At which pressure does the change in volume per atom of GeBiSbSe4 (I-4m2) reach −4.624 %, within 0.300 %? I answer this with PBEsol calculations in VASP. Available settings: 1.5, 3, 4.5 and 6 GPa. Calculations at other settings are not possible.

At 4.5 GPa, the result is −6.636 %.

That is too low, and one run does not show which way to go, so I try 3 GPa. It gives −4.679 %.

This result lies within the tolerance of the target, and I stop after two runs.